## How I found the share of In replaced by Al for a chosen lattice parameter c in Ga3InN4 (Cm)

To find the share of In replaced by Al that brings the lattice parameter c of Ga3InN4 (Cm) to 5.588 Å (within 0.010 Å), I ran a series of SevenNet-0 calculations in SevenNet 0.13.0. I can only run the calculations at 0, 33.3, 66.7 and 100 %, so the answer has to come from one of those settings.

My first run was at 0 %, which gives 5.738 Å.

With the first run placed at one end of the range of settings and its result too high, all remaining candidates lie on a single side. Among them, 66.7 % comes next, and it gives 5.587 Å. That meets the target within the tolerance, after two runs.